Tuning the lattice parameter c of ZrTa4C5 (R-3m) by adjusting the pressure

For ZrTa4C5 (R-3m), the aim is a lattice parameter c of 38.5827 Å within 0.0300 Å. The pressure is varied, and each setting is calculated with PBE in VASP 6.6.1. Only the settings 0, 5, 10 and 15 GPa were available for the runs.

At 0 GPa, the starting point, the result is 39.1803 Å.

Because pressure usually shortens the lattice parameters, a result that is too high tells us which side of the range to try next. We therefore choose 10 GPa and obtain 38.7818 Å.

Drawing a straight line through the two most recent points gives roughly 15.0 GPa for the target. The closest setting we can use is 15 GPa, and it yields 38.6010 Å.

The result is close enough to the target of 38.5827 Å, and the search stops after three runs.